The task is to find which of 11 crystals of space group Pm has a mean nearest-neighbour distance of 1.88 Å, within 0.03 Å. For this, the mean nearest-neighbour distance of one candidate after another is calculated with MACE-MPA-0+D3(BJ), using MACE.

The following table lists the mean atomic mass of each candidate, which is already known.

```
candidate,mean atomic mass (u)
Zn4CdHgS6,63.9
CsRb3As4O8,51.1
GaAl3As4,56.3
Nb2SbAsO8,42.5
GaIn3AsP3,72.8
Zr3Si3N8,33.6
TaNbSb2O10,48.4
Hf2TeSe3,120.2
MgGa2In2CdO8,45.3
Ti3Si3N8,24.3
Hf3Si3N8,52.3
```

The choice of candidates can be guided by earlier results for crystals of space group Pm. In those, the mean nearest-neighbour distance was mostly larger when the mean atomic mass was higher. First, TaNbSb2O10 is calculated, and a value of 1.95 Å is found. The result lies above the target. For this reason Nb2SbAsO8 is taken next, as its mean atomic mass is lower (42.5 u). A value of 1.90 Å is obtained. The crystal that was sought has thus been found.